**A target density among crystals of space group I4/mmm**

Using PBEsol in GPAW 26.7.0, I calculate the density of one candidate at a time until one of 10 crystals of space group I4/mmm reaches 8.91 g/cm³, within 0.20 g/cm³. The following list shows the mean atomic mass of all candidates, which is available before the search begins.

```
candidate  mean atomic mass (u)
SiGe2                      57.8
V2O5                       26.0
KCuO                       39.5
BaO2                       56.4
GaRu3                      93.2
Al3Mo                      44.2
Zr3RuN4                    53.8
ZnCu2                      64.2
Nb4N3                      59.1
Al2In                      56.3
```

Within crystals of space group I4/mmm, the earlier data show that a higher mean atomic mass usually means a higher density. This guides which crystal I look at next. I start with BaO2, whose density comes out as 5.75 g/cm³. The value falls short of the target, so I move to ZnCu2, whose mean atomic mass of 64.2 u is higher. The calculation gives 8.83 g/cm³. That matches the target of 8.91 g/cm³, and I stop after two runs.